Exercise: search 14 films that contain arsenic for an electron affinity of 4.6 eV. The tolerance is 0.1 eV. We calculate one candidate at a time with PBEsol in VASP. The table lists the band gap of each candidate. These values come from earlier calculations.

| candidate | crystal structure | film | band gap (eV) |
|---|---|---|---|
| In4SbAsP2(11-20) | – | 9 Å, As at the surface | 0.90 |
| In3SbAsP(100) | Imm2 | 10.9 Å | 0.48 |
| In4AsP2N(11-20) | R3m | 4.0 Å | 1.61 |
| Al2GaAs2P(010) | Imm2 | 17.8 Å | 0.89 |
| Al2In3As4N(010) | R3m | 4.0 Å | 1.63 |
| Al2GaIn2As5(010) | Cm | 4.1 Å | 1.65 |
| In3AsP2(11-20) | P3m1 | 8.4 Å | 1.12 |
| Al3Ga2As2P3(010) | Cm | 5.9 Å | 0.30 |
| AlGa4As3P2(11-20) | R3m | 7.9 Å | 1.00 |
| AlGa2As2P(100) | I-4m2 | 4.0 Å | 1.62 |
| AlGa3InAs5(010) | Imm2 | 4.1 Å | 1.31 |
| Ga2In3As2P3(010) | Imm2 | 8.2 Å | 0.84 |
| BaAgAs(11-20) | P6_3/mmc | 4.6 Å | 0.80 |
| AlGaInAs3(010) | Imm2 | 10.3 Å | 0.65 |

Among films that contain arsenic, a larger band gap mostly goes with a smaller electron affinity. This is known from earlier results. It helps us choose the next candidate. The first candidate is In4SbAsP2(11-20). Its electron affinity comes out as 4.1 eV. Too low. Next comes In3SbAsP(100), with a smaller band gap of 0.48 eV. It yields 4.2 eV. That value is too low. A smaller band gap should help, so we try Al3Ga2As2P3(010) (0.30 eV). The result is 5.1 eV. Step one is to fix the range. By the search rule and the results so far, the band gap of the wanted crystal lies between 0.30 eV and 0.48 eV. Step two is to compare the untried candidates with this range. No candidate falls within it. The closest result stays with In3SbAsP(100), at 4.2 eV.